Which of 12 crystals of space group R-3m has a maximum zone-centre phonon frequency without LO shift of 293.8 cm⁻¹, within 20.0 cm⁻¹? To find out, we calculate the maximum zone-centre phonon frequency without LO shift with PET-OMat-S in UPET for one candidate after another. Earlier calculations give the bulk modulus for every candidate, as shown in the following table.

| candidate | bulk modulus (GPa) |
|---|---|
| Sc7InN8 | 192 |
| Zn2TeSe | 67 |
| Cu4Pt | 160 |
| Co4NiSi10 | 168 |
| HfNbGe2 | 132 |
| GaTlFe2Co4 | 158 |
| Pt4GeSe5 | 107 |
| Hf2Ta3C5 | 276 |
| GdYBi2 | 51 |
| Al2Co2Cu | 131 |
| LiAl2HgPd4 | 108 |
| NiRu3Si8 | 157 |

We rely on a trend seen in earlier results for crystals of space group R-3m. Those with a higher bulk modulus mostly have a higher maximum zone-centre phonon frequency without LO shift. Starting with GdYBi2, we obtain 146.3 cm⁻¹. The value lies below the target. The next candidate, Pt4GeSe5, has a higher bulk modulus of 107 GPa and yields 161.2 cm⁻¹. Too low. Moving to a higher bulk modulus, the search takes NiRu3Si8, at 157 GPa, which returns 335.9 cm⁻¹. The result lies above the target, so the search moves to a lower bulk modulus. HfNbGe2, at 132 GPa, gives 250.7 cm⁻¹. The search ends here without a match. Judging by the results so far and the rule that guided the search, the crystal we are looking for should have a bulk modulus between 132 GPa and 157 GPa, but none of the candidates not yet computed falls in that range. The closest result came from NiRu3Si8, at 335.9 cm⁻¹.